A target band gap of 3.71 eV for ScAl2InO6 (R3), within 0.01 eV, is approached by varying the biaxial strain in the (0001) plane, with each run computed using PBEsol in VASP 6.6.1. Calculations were restricted to -3, -2, -1 and 0 %.

At 0 %, a value of 3.43 eV is obtained. The value from the first run at an extreme setting was found to be too low, which left settings on one side only. -1 % was taken next and gave 3.54 eV.

Linear estimation based on the last two runs gives a setting of about -2.5 %. The run at -3 %, the closest available, results in 3.71 eV. With this value, the target of 3.71 eV is reached within the tolerance after three runs, and the search was stopped.